Selecting one of the crystals that contain antimony by its formation energy

This memo covers a search through 11 crystals that contain antimony for a formation energy of -0.178 eV/atom, with a tolerance of 0.030 eV/atom. I run PBEsol calculations in VASP 6.6.1 on one candidate at a time.

The mean atomic mass of each candidate is known in advance, as listed here.

| candidate | mean atomic mass (u) |
|---|---|
| Sb6Se5C5 (Cm) | 74.09 |
| Li6BiSb (R-3m) | 46.55 |
| Cr2SbTe (P-6m2) | 88.34 |
| AlIn3Sb2P2 (C2) | 84.61 |
| Fe2Sb2P3Cl3 (Pmm2) | 55.45 |
| Ga3Sb2As (Imm2) | 87.94 |
| Li2PbSbP (P4mm) | 74.76 |
| Al4Ga5InSb10 (Pm) | 89.45 |
| Al3SbAs3P (Pm) | 57.31 |
| LiLaSb2O7 (I-4m2) | 45.58 |
| Ga3InSb4 (P3m1) | 101.38 |

My choice follows a trend from earlier results for crystals that contain antimony: a higher mean atomic mass mostly means a higher formation energy.

I began with Ga3InSb4. Its formation energy comes out as -0.081 eV/atom. The value lies above the target, which points to a lower mean atomic mass. The next candidate is Al4Ga5InSb10, with 89.45 u, and it yields -0.098 eV/atom. Above the target, so next comes Ga3Sb2As, whose mean atomic mass is lower at 87.94 u. It gives -0.165 eV/atom. This crystal meets the criterion, so I stopped after three runs.